Which biaxial strain in the (0001) plane gives Al3SbAsP (P3m1) the wanted mean nearest-neighbour distance

I looked for the biaxial strain in the (0001) plane at which the mean nearest-neighbour distance of Al3SbAsP (P3m1) comes to 2.452 Å, within 0.002 Å, using r2SCAN in GPAW 26.7.0. The setup allows runs at -4.5, -3, -1.5 and 0 % and at no other settings.

At -3 %, the first run gives 2.432 Å. The value so far is too low. Since stretching a crystal usually moves its atoms apart, the next run was -1.5 %, which gave 2.443 Å. Drawing a straight line through the last two results puts the target near -0.3 %. I ran the nearest setting, 0 %, and got 2.452 Å. This lies within the tolerance of the target, which ends the search.

Below is each run mentioned so far, in the sequence in which it was carried out.

| strain (%) | mean nearest-neighbour distance (Å) |
|---|---|
| -3 | 2.432 |
| -1.5 | 2.443 |
| 0 | 2.452 |